**Tuning the electron affinity of InHO2 (Pmn2_1) by thickness of a film with (100) faces**

We search for the thickness of a film with (100) faces that brings the electron affinity of InHO2 (Pmn2_1) to 5.10 eV, with a tolerance of 0.01 eV. Each run uses PBE+D3 in CP2K 2026.2. All structures had been relaxed beforehand with PBE. The choice of settings is limited to 6.7, 10, 13.3 and 16.7 Å.

We start at 13.3 Å and obtain 4.92 eV. Too low, but a single point does not tell the direction. The second run, at 6.7 Å, gives 5.10 eV. The value is close enough to the target, so the search ends after two runs.